Calculations with PET-OMAD-S in UPET 0.3.1 determine the biaxial strain in the (001) plane at which the strain normal to the plane of ZrTiPb2O6 (I4mm) comes to 1.49 %, within 0.30 %. The available settings are limited to -2, -1, +1 and +2 %.

A first calculation at −2 % yields 3.84 %. It is known that a crystal that is stretched in a plane usually gets thinner across it. The value so far being too high, +1 % was chosen next and gave −1.19 %. A linear estimate from the last two results puts the target near −0.6 %. The closest setting is −1 %, which gives 1.59 %. This is within the tolerance. The search ends after three runs.